## Search among crystals of three elements for a target minimum direct gap

Here, 10 crystals of three elements are candidates, and the task is to find one whose minimum direct gap is 1.7 eV, within 0.1 eV. Minimum direct gap is calculated for each in turn with AM05 in ABINIT. HSE06 was used beforehand to relax the crystal structures. Below, the known mean atomic mass is given for each candidate.

| candidate | structure | mean atomic mass (u) |
|---|---|---|
| GaBN2 | R3m | 27.14 |
| SrBi2O6 | P-31m | 66.84 |
| SrSnO3 | I4/mcm | 50.87 |
| Na2CO3 | P6_3/mmc | 17.66 |
| InBN2 | R3m | 38.41 |
| Ca5TeSe4 | I4/m | 64.39 |
| W2SO5 | P4mm | 59.97 |
| MgBe2As2 | P-3m1 | 38.43 |
| MgBe2N2 | P-3m1 | 14.07 |
| Ba5TeSe4 | I4/m | 113.01 |

Among crystals of three elements, a higher mean atomic mass has mostly gone with a smaller minimum direct gap in earlier results. The search uses this as a guide.

The first candidate is Ca5TeSe4, with a minimum direct gap of 2.4 eV. SrBi2O6 follows, as its mean atomic mass of 66.84 u is higher and the last result was too high. The result is 1.7 eV. At 1.7 eV, SrBi2O6 meets the target. In total, two runs were made.